# Target minimum direct gap among crystals of space group R3m

Which of 10 crystals of space group R3m has a minimum direct gap of 0.983 eV, within 0.040 eV? The minimum direct gap is calculated with PBEsol+D3(BJ) in SIESTA, one candidate at a time. Structures had been relaxed with PBEsol before these calculations.

The candidates, with their known mean atomic mass:

```
candidate    mean atomic mass (u)
In5As2P3                       82
Al3Ga5As4P4                    53
Al2GaIn2As5                    73
ZnCdTe2                       108
InGaZnO4                       45
Zn4HgS5                        62
MgZn6O7                        38
MgZnCd3Te5                    106
Ga2AsP                         61
ZnSiCS                         34
```

In earlier results for crystals of space group R3m, the minimum direct gap is mostly smaller where the mean atomic mass is higher. Candidates are chosen accordingly.

For ZnCdTe2, the first candidate, the minimum direct gap is 0.903 eV. Too low, hence a lower mean atomic mass. In5As2P3, at 82 u, gives 0.153 eV. With In5As2P3, the result moves away from the target despite its mean atomic mass. The search proceeds. Since the value is too low, the search moves to a lower mean atomic mass: MgZn6O7 (38 u), giving 0.989 eV. This crystal meets the target 0.983 eV within the tolerance and ends the search after three runs.